## Ga3AlN4 (R-3m): setting the minimum direct gap through the choice of biaxial strain in the (0001) plane

I searched for the biaxial strain in the (0001) plane that gives Ga3AlN4 (R-3m) a minimum direct gap of 1.33 eV, accepting a deviation of 0.02 eV. All runs used rVV10 with VASP 6.6.1. These values refer to structures relaxed beforehand with PBE. It should be said that the calculations are restricted to -0.75, 0, +0.75 and +1.5 %.

At 0 %, the calculation gives 1.28 eV. Because the result is too low and the trend is not yet known, I ran a second calculation at +0.75 %. The result was 1.15 eV. Reversing the direction, the calculation at −0.75 % yielded 1.36 eV. This concludes the search without success. The results for −0.75 % and 0 % lie on either side of the target of 1.33 eV, and no setting exists between them, but both miss the tolerance. Closest is −0.75 %, which gives 1.36 eV. Linear interpolation puts the target at approximately −0.47 %.